### Identification of a crystal with a given density of states near the Fermi level from among crystals that contain tungsten

From 10 crystals that contain tungsten, a crystal is to be identified whose density of states near the Fermi level is 0.296 states/eV per atom, within 0.010 states/eV per atom. The density of states near the Fermi level is obtained one candidate at a time from LAK calculations in VASP. Before these calculations, the structures were relaxed with r2SCAN+rVV10. The table below lists the mean atomic mass of each candidate, which is already known.

\begin{tabular}{lr}
\hline
candidate & mean atomic mass (u) \\
\hline
TiWSe2S2 (P3m1) & 75.63 \\
NbWS4 (Cm) & 67.50 \\
NbWTe3S (P3m1) & 115.27 \\
VWSe2S2 (P3m1) & 76.14 \\
NbWTe4 (Cm) & 131.19 \\
WSeS (P6\_3mc) & 98.29 \\
NbWTe2S2 (P-6m2) & 99.34 \\
NbWSe4 (Cm) & 98.77 \\
ZrWSe2S2 (P3m1) & 82.85 \\
HfWSe2S2 (P3m1) & 97.40 \\
\hline
\end{tabular}

Earlier results for crystals that contain tungsten show that those with a higher mean atomic mass mostly have a higher density of states near the Fermi level. This guides the choice of candidates.

The first candidate is NbWTe3S, whose density of states near the Fermi level comes out as 0.591 states/eV per atom. The result lies above the target. The next choice is therefore ZrWSe2S2, whose mean atomic mass of 82.85 u is lower. Its result is 0.290 states/eV per atom. This crystal is therefore the one sought, and the search ends.